**Setting the minimum direct gap of WMoTe4 (single layer) by adjusting the biaxial strain in its plane**

The minimum direct gap of WMoTe4 (single layer) depends on the biaxial strain in its plane, and the task is to find the setting at which it equals 0.96 eV within 0.01 eV. All calculations use WC in FLEUR MaX-R8.1. Structural relaxation had been carried out with PBE before the properties were calculated. Runs can be carried out only at -1.6, -0.8, 0, +0.8 and +1.6 %, so the answer has to be found among these settings.

The initial run is made at -0.8 % and gives 1.14 eV.

With the value above the target and only one run available, it is not clear in which direction to proceed, so the setting is tried at -1.6 % as well. This gives 1.18 eV.

Since the last step led away from the target, the setting is moved to the opposite side, to 0 %, and gives 1.08 eV.

Drawing a straight line through the last two runs places the target near +1.92 %. The closest setting that can be used is +1.6 %, and there the result is 0.95 eV.

With this result the target of 0.96 eV is met within the tolerance, and the search ends.